# In search of the right share of S replaced by Se: the mean nearest-neighbour distance of TaS2 (single layer)

Calculations with PBEsol, performed in VASP, are used to locate the share of S replaced by Se at which TaS2 (single layer) has a mean nearest-neighbour distance of 2.513 Å, within 0.004 Å. Calculations are available only at the following settings: 0, 25, 62.5, 75 and 100 %.

At 100 %, the starting point, the calculation returns 2.587 Å.

Since the first run already used an extreme setting and its result came out too high, there was no choice about the direction of the next step. That step was 75 %, with a result of 2.513 Å.

The value is acceptably close to 2.513 Å, and no further runs are required.